For B2PN (R3m), the biaxial strain in the (0001) plane is varied until the volume per atom is 9.11 Å³ within 0.02 Å³. All runs use PBE in VASP 6.6.1. Calculations can be run at -1.5, -0.75, 0, +0.75 and +1.5 % only.

The first run, at 0 %, gives 8.87 Å³. So far the result is too low, and because stretching a crystal usually gives it more volume, the search moves to +0.75 %: 8.99 Å³. Taking the last two runs as a straight line, the target falls at about +1.50 %. The closest setting available, +1.5 %, yields 9.10 Å³. That is close enough to the target, so the search stops here.